# Tuning the volume per atom of Ba2H3NO6 (P-62m) by strain along [0001] under uniaxial stress

At what strain along [0001] under uniaxial stress does the volume per atom of Ba2H3NO6 (P-62m) equal 13.25 Å³ to within 0.01 Å³? This is determined by r2SCAN calculations in VASP. Only the settings -1, 0, +1 and +2 % can be computed.

At 0 % the calculation yields 13.18 Å³. Present result: too low. Relevant relation: stretching a crystal usually gives it more volume. Next setting: +2 %. Result at +2 %: 13.32 Å³. Assuming a straight line through the last two results, the target lies near +1.0 %. The run is made at the closest available setting, +1 %, and gives 13.25 Å³. With this result the target of 13.25 Å³ is reached within the tolerance, and the search stops.

Every run from the preceding description appears in the table below, in sequence.

| strain (%) | volume per atom (Å³) |
|---|---|
| 0 | 13.18 |
| 2 | 13.32 |
| 1 | 13.25 |